This section finds the biaxial strain in the (0001) plane that gives ZnS (wurtzite) a density of 4.04 g/cm³. The tolerance is 0.01 g/cm³. Stillinger-Weber calculations in LAMMPS are used. The choice of setting is limited to 0, +0.75, +1.5 and +2.25 %.

At 0 %, the first run gives 4.10 g/cm³. The last result is too high, and stretching a crystal usually lowers its density. The next setting is +1.5 %. It yields 4.04 g/cm³. This value is within the tolerance of the target. The search took two runs in total.